**B2SbP (P-4m2): the pressure required for a prescribed lattice parameter a**

The aim was to find the pressure that brings the lattice parameter a of B2SbP (P-4m2) to 3.3714 Å, within a tolerance of 0.0030 Å, on the basis of PBEsol calculations carried out in VASP 6.6.1. Runs can be carried out only at 0, 2, 4, 6 and 8 GPa, with no intermediate settings.

We began at 0 GPa, which yields 3.4319 Å. It is known that pressure usually shortens the lattice parameters. As the value reached so far is too high, the search moves to the side this points to, where 2 GPa gives 3.4151 Å.

From a straight line through the last two points, the target should lie at roughly 7.2 GPa. The run at 8 GPa, the nearest setting available, yields 3.3697 Å. The result lies close enough to 3.3714 Å to fall within the tolerance, and no further runs are needed.